A mean nearest-neighbour distance of 2.062 Å, within 0.001 Å, was sought for Al3Ga3As2PN3 (P31m) by varying the biaxial strain in the (0001) plane. All runs were performed with PET-OMat-S in UPET 0.3.1. Calculations can be performed only at the following settings: -3.6, -2.4, -1.2 and 0 %.

At 0 %, the first calculation yielded 2.069 Å. Because stretching a crystal usually moves its atoms apart, a value that is too high indicates on which side the next setting should lie. Accordingly, -2.4 % was tried, with a result of 2.056 Å. By a linear estimate, the target is reached at about -1.3 %. The run at the nearest setting, -1.2 %, yielded 2.062 Å. As this falls within the tolerance, no further settings were examined.